The task is to identify, among 11 crystals that contain iridium, a crystal whose density equals 12.3 g/cm³ within 0.3 g/cm³. Calculations are performed with PBE in the unnamed code for one candidate at a time.

Already available for every candidate is the mean atomic mass, listed in the following table.

```
candidate            mean atomic mass (u)
FeCuIr4Se8 (F-43m)                  108.6
PdPtIr2Si4 (Pm)                      99.8
Ti2NiIrGe2 (Pmn2_1)                  82.0
Ag2Ir3Ru5 (Cmmm)                    129.8
CoIrRuSi6 (P3m1)                     57.9
IrSi (Pnma)                         110.2
NbCo3Ir3Mo (Pm)                     117.8
Mn3Ir (P6_3/mmc)                     89.3
CoNiIrRuSi8 (P2/m)                   53.0
LaIrGe3 (I4mm)                      109.8
IrWO4 (P-42_1m)                      73.3
```

Since earlier results for crystals that contain iridium show a higher density mostly accompanying a higher mean atomic mass, this relation serves as a guide in the search. The search starts with FeCuIr4Se8, whose density is calculated to be 8.8 g/cm³. Because the last result is too low, we move to Ag2Ir3Ru5, whose mean atomic mass of 129.8 u is higher. The calculation yields 14.6 g/cm³. From the last two results on a straight line, the target lies at about 121.4 u in mean atomic mass. The run on NbCo3Ir3Mo (117.8 u) gives 14.5 g/cm³. Because the last result is too high, we move to LaIrGe3, whose mean atomic mass of 109.8 u is lower. The calculation yields 9.0 g/cm³. By a straight line through the last two results, the target lies near a mean atomic mass of 114.6 u. IrSi comes closest among the rest (110.2 u) and gives 12.7 g/cm³. With the target set at 12.3 g/cm³, the computed values and the rule behind the search indicate that the crystal sought should have a mean atomic mass somewhere between 109.8 u and 110.2 u. None of the untried candidates lies in that range, so the search ends after five runs. The result that came nearest was 12.7 g/cm³, obtained for IrSi.